Candidates: 12 crystals of space group I4mm. The density of each is calculated in turn with PET-OMat-S in UPET 0.3.1 until one reaches 16.35 g/cm³ within 0.20 g/cm³.

The mean atomic mass of each candidate is already known and is listed below.

| candidate | mean atomic mass (u) |
|---|---|
| LaAl3Cu | 56.7 |
| KCo2SbAs | 70.7 |
| Ca3VSbO7 | 33.7 |
| CsRbTi4P2C2 | 49.6 |
| EuCoGe3 | 85.8 |
| Ta2W2Mo | 165.1 |
| NiCu3Ru | 70.1 |
| LiBe4Ag3P4 | 40.9 |
| Ca3VBiO7 | 41.0 |
| SrPtSi3 | 73.4 |
| NiPdRuSi6 | 48.3 |
| CaZn3Ga | 61.2 |

Guide for crystals of space group I4mm: a higher mean atomic mass mostly means a higher density, according to earlier results. Starting with NiCu3Ru, the calculated density is 9.64 g/cm³. The result is below the target, so the next candidate has a higher mean atomic mass: Ta2W2Mo, at 165.1 u. It gives 16.31 g/cm³. This crystal is the one sought. The search is complete.